Among 12 crystals of three elements, we look for a maximum zone-centre phonon frequency without LO shift of 1429.97 cm⁻¹, allowing 50.00 cm⁻¹. Candidates are calculated one after another with rVV10 in the unnamed code. We start from the volume per atom of the candidates, as found in earlier calculations.

| candidate | structure | volume per atom (Å³) |
|---|---|---|
| ZnCoSe2 | P-4m2 | 21.681 |
| GeSnSe2 | Pmc2_1 | 26.931 |
| H5C9Cl | P-1 | 10.277 |
| TiTeS | P3m1 | 23.898 |
| Mo4Te7Se | P3m1 | 25.874 |
| B6PN5 | R32 | 10.518 |
| Bi4TeSe5 | Cm | 31.434 |
| FePS3 | C2/m | 19.622 |
| GePbSe3 | P3m1 | 26.167 |
| WTe3O12 | Pmm2 | 12.378 |
| GaInO3 | Cmc2_1 | 12.947 |
| Ga2Pb2Te5 | P-3m1 | 31.498 |

For crystals of three elements, earlier results suggest that the maximum zone-centre phonon frequency without LO shift is mostly lower where the volume per atom is larger, and the search follows this trend.

Our first calculation, for Mo4Te7Se, yields 292.92 cm⁻¹. The value is too low, and GaInO3, having a smaller volume per atom of 12.947 Å³, is therefore examined. It gives 667.75 cm⁻¹. Since the value falls short, we try H5C9Cl, whose volume per atom is smaller at 10.277 Å³. It gives 3122.88 cm⁻¹. Fitting a straight line to the last two results gives a volume per atom near 12.118 Å³. Running WTe3O12, at 12.378 Å³, yields 948.28 cm⁻¹. A straight line through the last two results puts the target at a volume per atom of about 11.913 Å³. The closest remaining candidate is B6PN5 (10.518 Å³), which gives 1410.64 cm⁻¹. That matches the target of 1429.97 cm⁻¹, so this is the crystal sought.